I search for the isotropic strain that gives NiSi2 (Fm-3m) a pressure of 5.3 GPa (tolerance 0.8 GPa), calculating with r2SCAN in the unnamed code. The settings available to me are -4.62, -2.39, -1.33, -0.97, +2.91 and +3.6 %, and no others.

Starting point: −2.39 %, giving 14.1 GPa. The last result is too high, and compressing the lattice raises the pressure. I therefore chose −1.33 % as the next setting. Result: 7.1 GPa.

Drawing a straight line through the last two results, I expect the target near −1.06 %. I run the closest setting, −0.97 %, and get 5.1 GPa. That is inside the tolerance, and I need no further runs.